# In search of the right biaxial strain in the (0001) plane: the density of Li6CS (P-6m2)

Calculations with AM05, performed in VASP, are used to locate the biaxial strain in the (0001) plane at which Li6CS (P-6m2) has a density of 1.376 g/cm³, within 0.006 g/cm³. Calculations are available only at the following settings: -1.5, 0, +1.5 and +3 %.

Starting at 0 % gives a value of 1.455 g/cm³. It is well established that stretching a crystal usually lowers its density. As the current result was too high, the setting +1.5 % was the sensible next choice, and it returned 1.414 g/cm³. On a linear estimate from the last two runs, the target lies near +2.9 %. The nearest setting on offer is +3 %, with a result of 1.374 g/cm³. The result falls within the tolerance, which concludes the search.